Searching crystals that contain oxygen for a wanted shear modulus

We're looking through 10 crystals that contain oxygen for a shear modulus of 110.23 GPa, with a tolerance of 4.00 GPa. The shear modulus of each candidate is calculated with AM05 in Quantum ESPRESSO as we go.

We can write down the volume per atom for each candidate, since earlier calculations already give it:

| candidate | structure | volume per atom (Å³) |
|---|---|---|
| ZrO2 | fluorite | 10.83 |
| BaGeO3 | Amm2 | 14.21 |
| SrO | zinc blende | 21.53 |
| WO3 | P4/nmm | 14.05 |
| SrO | P6_3/mmc | 20.11 |
| TiCO4 | F-43m | 16.37 |
| HfO2 | fluorite | 10.64 |
| CdO | zinc blende | 16.44 |
| WO3 | ReO3 type | 13.86 |
| SrO | rock salt | 16.93 |

We can lean on earlier results here. For crystals that contain oxygen, a larger volume per atom mostly comes with a lower shear modulus.

Starting with HfO2, we get a shear modulus of 117.50 GPa. That is too high, so a crystal with a larger volume per atom comes next: ZrO2, with a volume per atom of 10.83 Å³. It gives 111.07 GPa. That matches 110.23 GPa, so the search ends here after two runs.